# Which biaxial strain in the (001) plane sets the volume per atom of WP2 (C2/m) to a given value

The aim is the biaxial strain in the (001) plane at which WP2 (C2/m) has a volume per atom of 14.83 Å³ (tolerance 0.01 Å³). Runs were done with PET-OMat-S in UPET. The setting can only take the values -1.5, -1, -0.5 and 0 %.

I began at −1 % and got 14.72 Å³. The value so far is too low. Since stretching a crystal usually gives it more volume, the next setting to try is −0.5 %, which gives 14.83 Å³. That is within the tolerance of the target, so the search stops here after two runs.